### How to screen films with (110) faces that contain selenium for a target surface energy

In this example, the question is which of 8 films with (110) faces that contain selenium has a surface energy of 0.27 J/m², within 0.01 J/m². We calculate the surface energy for one candidate at a time, using PBE in the unnamed code.

Earlier calculations give the mean nearest-neighbour distance of each candidate, listed in the table below.

```json
[
  {"candidate": "Pb2SeS(110)", "crystal structure": "P4mm", "film": "15.3 Å", "mean nearest-neighbour distance (Å)": 2.852},
  {"candidate": "HfPtSe2S2(110)", "crystal structure": "Imm2", "film": "10.6 Å", "mean nearest-neighbour distance (Å)": 2.458},
  {"candidate": "Sn4PbTe4Se(110)", "crystal structure": "I4mm", "film": "6.4 Å", "mean nearest-neighbour distance (Å)": 2.925},
  {"candidate": "AgSe(110)", "crystal structure": "zinc blende", "film": "10.5 Å", "mean nearest-neighbour distance (Å)": 2.542},
  {"candidate": "MgSe(110)", "crystal structure": "rock salt", "film": "7.8 Å", "mean nearest-neighbour distance (Å)": 2.585},
  {"candidate": "AlCuSe2(110)", "crystal structure": "I-42d", "film": "6.0 Å", "mean nearest-neighbour distance (Å)": 2.376},
  {"candidate": "Sb4Te3Se3(110)", "crystal structure": "C2/m", "film": "10.5 Å", "mean nearest-neighbour distance (Å)": 2.774},
  {"candidate": "InAgSe2(110)", "crystal structure": "I-42d", "film": "8.8 Å", "mean nearest-neighbour distance (Å)": 2.590}
]
```

For films with (110) faces that contain selenium, earlier results show a common pattern: when the mean nearest-neighbour distance is larger, the surface energy is mostly lower. Let's use that to pick candidates.

1. We begin with Pb2SeS(110). Its calculated surface energy is 0.19 J/m².
2. Because the result is too low, we choose Sb4Te3Se3(110), whose mean nearest-neighbour distance of 2.774 Å is smaller. Its result is 0.24 J/m².
3. That falls short, so the next candidate is InAgSe2(110), with a smaller mean nearest-neighbour distance of 2.590 Å. Its result is 0.27 J/m².

That value is close enough to the target of 0.27 J/m², and this crystal is the one the search was after. It took three runs.